**Tuning the volume per atom of Ba3Ti2TaO9 (P4/mmm) by pressure**

Using SevenNet 0.13.0 with SevenNet-0, I determine at which pressure the volume per atom of Ba3Ti2TaO9 (P4/mmm) is 13.6 Å³, to within 0.1 Å³. I can run the calculations only at the following settings: 0, 3, 6 and 9 GPa.

I begin with a run at 3 GPa and obtain 13.3 Å³. The result so far is too low. Since pressure lowers the volume per atom, I move to 0 GPa, which gives 13.6 Å³. This is close enough to 13.6 Å³, so no further run is needed.